# Screening crystals that contain selenium by effective electron mass

There are 12 crystals that contain selenium to choose from. We want one whose effective electron mass is 0.754 mₑ, to within 0.010 mₑ. The effective electron mass is calculated for each candidate in turn, with CP2K at the PBE+D3(BJ) level. The table below shows the minimum direct gap for each candidate. These values come from earlier calculations.

| candidate | structure | minimum direct gap (eV) |
|---|---|---|
| MgZn2CdSe4 | Cm | 1.186 |
| Ga4TeSe2S | P2/m | 0.714 |
| Zn3Te2Se | P3m1 | 0.587 |
| MgPb5Te3Se3 | P3m1 | 1.073 |
| AlBiSe3 | R3c | 1.129 |
| SrAl2B2Se7 | R32 | 1.851 |
| Sn4Se3S5 | P3m1 | 0.866 |
| Sn3SeS5 | P3m1 | 1.060 |
| SrCuBiSe3 | Cmcm | 1.312 |
| GaCu2BSe4 | I-4 | 0.864 |
| In6Se5S | Cm | 0.359 |
| Cd2TeSe | P-4m2 | 0.458 |

We pick candidates using earlier results for crystals that contain selenium. In that group, minimum direct gaps and effective electron masses mostly rise together.

Candidate 1 is In6Se5S. It gives 0.074 mₑ.

Below target. The next choice is SrAl2B2Se7, with a larger minimum direct gap of 1.851 eV. Its result is 0.749 mₑ.

This crystal meets the target of 0.754 mₑ within the tolerance. We stop here, after two runs.